# Finding the biaxial strain in the (11-20) plane at which InGaZnO4 (R3m) reaches a given minimum direct gap

I looked for the biaxial strain in the (11-20) plane at which the minimum direct gap of InGaZnO4 (R3m) comes to 3.006 eV, within 0.020 eV, using HSE06 in VASP 6.6.1. These values rest on structures relaxed with r2SCAN. Settings other than -3, -1.5, 0, +1.5 and +3 % cannot be run.

The first run, at 0 %, gives 2.959 eV. Since the result is too low and a single run shows no direction, I ran -1.5 % next. It gives 3.013 eV. This lies within the tolerance of the target, which ends the search. Between the runs, interpolation gives 3.006 eV at about -1.31 %.